I sought the strain along [001] under uniaxial stress at which the effective hole mass of WMo3Se4S4 (Cm) comes to 0.751 mₑ with a tolerance of 0.005 mₑ, running PBE+D3(BJ) calculations in the unnamed plane-wave code at several settings. The available data are limited to the settings 0, +1.5, +3 and +4.5 %.

I started the search at 0 %, where the value comes out as 0.817 mₑ. I began at one end of the range of settings, and the result there was too high. All remaining candidates lie on the opposite side, so the second run uses +3 %. It gives 0.748 mₑ. This lies within the tolerance of the target, so I end the search here, after two runs. An interpolation between the runs puts the setting for exactly 0.751 mₑ at roughly +2.87 %.